The task is to find, among 10 point defects in crystals that contain molybdenum, a crystal with a change in volume per atom of −1.903 %, to within 0.200 %. Each candidate is calculated separately with PBE+D3(BJ) in VASP 6.6.1.

The distance to the site's neighbours of each candidate has been calculated before. These results are collected below.

```
candidate   crystal structure                                           defect  mean distance to neighbours (Å)
MoSe2                P6_3/mmc  6.25% P, −3% biaxial strain in the (0001) plane                           2.3886
TaReMo2S8                Imm2                                         12.5% Sb                           2.7876
Mo4TeSe3S4               P3m1                       Bi-doped, cell of 36 atoms                           2.9152
WMo3Se5S3                P3m1                                          16.7% N                           2.0675
NbMoSe2S2                P3m1                        W-doped, cell of 24 atoms                           2.4790
Mo2Te2SeS                P3m1                                         12.5% Sb                           2.7748
VMoSe3S                  P3m1  8.33% P, −1% biaxial strain in the (0001) plane                           2.4003
W3MoSe7S                 P3m1                       Re-doped, cell of 36 atoms                           2.5240
Mo4Te2SeS5               P3m1                                           25% Bi                           2.7097
WMoTe2S2                P-6m2                       Ta-doped, cell of 24 atoms                           2.4668
```

Earlier results for point defects in crystals that contain molybdenum show that those with a larger distance to the site's neighbours mostly have a larger change in volume per atom. We use this to guide the choice.

1. The first candidate is TaReMo2S8 with 12.5% Sb, which gives 4.185 %.
2. The value is above the target. We therefore choose MoSe2 with 6.25% P, which has a smaller distance to the site's neighbours of 2.3886 Å, and obtain −1.842 %.

We are now within the tolerance, so this is the crystal the search was meant to find.